For SnSiO4 (C2), the question is which biaxial strain in the (010) plane gives a density of 3.27 g/cm³, within 0.01 g/cm³. Calculations with PBE, run in VASP 6.6.1, are used to answer it. The data set covers the settings -2.4, -1.2, 0, +1.2 and +2.4 % and no others.

The first run, at 0 %, gives 3.17 g/cm³.

Because stretching a crystal usually lowers its density, a result that is too low tells us which side to search on. The next run uses −1.2 % and gives 3.23 g/cm³.

The last two results, joined by a straight line, reach the target at about −2.0 %. Taking the nearest available setting, −2.4 %, gives 3.29 g/cm³.

For this case no setting is good enough. The target of 3.27 g/cm³ lies between the results for −2.4 % and −1.2 %, neighbours in the list of settings, and both miss it by more than the tolerance. −2.4 % comes closest, at 3.29 g/cm³, and a straight line through the two results meets the target at about −2.0 %.